The question addressed here is at which biaxial strain in the (001) plane the volume per atom of Cd2SeS (P-4m2) comes to 27.53 Å³ within 0.02 Å³. Calculations with PBE in GPAW 26.7.0 provide the answer. Calculations are available only at the settings -2.4, -1.6, -0.8 and 0 %.

A first calculation at 0 % yields 27.67 Å³. It is known that stretching a crystal usually gives it more volume. As the result so far is too high, the search moves to −0.8 %, where the value is 27.53 Å³. The target of 27.53 Å³ is thereby met within the tolerance, and the search ends after two runs.